# Finding the biaxial strain in the (0001) plane that gives SiC2 (P-3m1) the wanted density

We want the biaxial strain in the (0001) plane at which SiC2 (P-3m1) has a density of 3.04 g/cm³, within 0.01 g/cm³. The calculations for this are done with non-SCC DFTB in DFTB+. We can only run the calculations at the following settings: -1, -0.5, 0, +0.5 and +1 %. Values in between are not available.

The first run, at +0.5 %, gives 3.07 g/cm³. The current result is too high. We can use what we know, namely that stretching a crystal usually lowers its density, to pick +1 % as the next setting. It gives 3.04 g/cm³. We have hit the target of 3.04 g/cm³ closely enough, so no more runs are needed. In total the search took two runs.